# Screening sheets that contain hafnium by ionisation energy

The question now is which of 11 sheets that contain hafnium has an ionisation energy of 6.13 eV, to within 0.04 eV. I calculate the ionisation energy with PBEsol in GPAW, one candidate at a time. These values rest on structures that had already been relaxed, using PBE+D3(BJ) rather than the present method.

Here is the band gap of each candidate, as found in earlier calculations.

| candidate | form | band gap (eV) |
|---|---|---|
| Hf3Se2S4 | 2 layers | 0.66 |
| Hf2Se3S | 3 layers | 0.29 |
| HfS2 | 3 layers | 0.99 |
| LiHf2CuSe5 | single layer | 0.31 |
| Zr2HfSe6 | 2 layers | 0.24 |
| ZrHf2Se6 | 3 layers | 0.16 |
| HfS3 | 2 layers | 0.91 |
| ZrHfS4 | single layer | 1.01 |
| HfSnS4 | single layer | 0.25 |
| HfSeS | parallel, S over Se | 0.44 |
| HfPtS4 | 2 layers | 0.92 |

Within sheets that contain hafnium, earlier results point to a trend: the band gap and the ionisation energy mostly increase together. I choose the next candidate with this in mind.

1. To begin, I calculate LiHf2CuSe5 and obtain an ionisation energy of 4.59 eV.
2. Since the value lies below the target, I choose a crystal with a larger band gap. This is ZrHfS4 (1.01 eV), which gives 6.36 eV.
3. A straight line through the last two results puts the target at a band gap of about 0.92 eV. Of the crystals left, HfPtS4 comes nearest, at 0.92 eV, and it gives 6.16 eV.

The result lies within the tolerance of the target, which makes this the crystal I wanted.